Using AM05 in VASP, I searched for the pressure at which Ba3Ti2SnO9 (P4/mmm) has a band gap of 1.735 eV, to within 0.009 eV. The crystal structures were relaxed beforehand with PBE, not with the method used here. The available runs cover 0, 4, 8 and 16 GPa and nothing in between.

At 16 GPa the result is 1.862 eV. My first run used a setting at one end of the available range, and the value came out too high. That left only the settings on one side. I ran 8 GPa next, and it gave 1.784 eV. From a straight line through the last two runs I expect the target near 3.0 GPa, so I go to 4 GPa, the closest available. The result is 1.740 eV. That is within the tolerance, so I ended the search here after three runs.

The table below gives every run, in the order in which I ran them.

```
pressure (GPa)	band gap (eV)
16	1.862
8	1.784
4	1.740
```